Finding the biaxial strain in the (001) plane at which Ta (bcc) has the required strain normal to the plane

EAM calculations in LAMMPS are used to find at which biaxial strain in the (001) plane the strain normal to the plane of Ta (bcc) equals -1.67 %, within 0.20 %. Calculations can be carried out only at the following settings: -1.5, -0.75, +0.75 and +1.5 %.

A first run at +0.75 % yields -0.90 %. Physically, a crystal that is stretched in a plane usually gets thinner across it. The value so far being too high, the next run uses +1.5 % and produces -1.75 %. This meets the target of -1.67 % within the tolerance, and no further runs are needed after two runs. An interpolation between the runs places exactly -1.67 % at about +1.429 %.